Which of 13 crystals of three elements has a maximum zone-centre phonon frequency without LO shift of 337.78 cm⁻¹, within 10.00 cm⁻¹? Candidates are calculated one by one, using PET-MAD-S 1.6 in UPET. The table below lists the bulk modulus of every candidate, as obtained in earlier calculations.

<table>
<tr><th>candidate</th><th>structure</th><th>bulk modulus (GPa)</th></tr>
<tr><td>Cu4SbAs</td><td>P4mm</td><td>105.0</td></tr>
<tr><td>Cu4Br3Cl</td><td>Pm-3m</td><td>66.4</td></tr>
<tr><td>Sc5InN6</td><td>P4/mmm</td><td>194.6</td></tr>
<tr><td>Ca3PF3</td><td>Pm-3m</td><td>46.9</td></tr>
<tr><td>AgInTe2</td><td>P-4m2</td><td>41.2</td></tr>
<tr><td>PdPtTe2</td><td>R3m</td><td>50.8</td></tr>
<tr><td>Ta2Nb3P5</td><td>R-3m</td><td>153.6</td></tr>
<tr><td>MgZnTe2</td><td>R3m</td><td>39.8</td></tr>
<tr><td>TiMoGe2</td><td>P4mm</td><td>144.1</td></tr>
<tr><td>In5As2P3</td><td>R3m</td><td>61.1</td></tr>
<tr><td>Ti4Cu3Ag</td><td>Amm2</td><td>124.4</td></tr>
<tr><td>TiNbAl6</td><td>P4/mmm</td><td>109.8</td></tr>
<tr><td>TiCu4Ru</td><td>F-43m</td><td>170.8</td></tr>
</table>

Earlier results for crystals of three elements show that those with a higher bulk modulus mostly have a higher maximum zone-centre phonon frequency without LO shift. This guides the choice of candidates.

The first candidate is TiCu4Ru, with a maximum zone-centre phonon frequency without LO shift of 390.29 cm⁻¹.

Since the value is too high, the search moves to a lower bulk modulus and takes TiMoGe2 (144.1 GPa), which yields 340.52 cm⁻¹.

That matches the target of 337.78 cm⁻¹, so this is the crystal being looked for.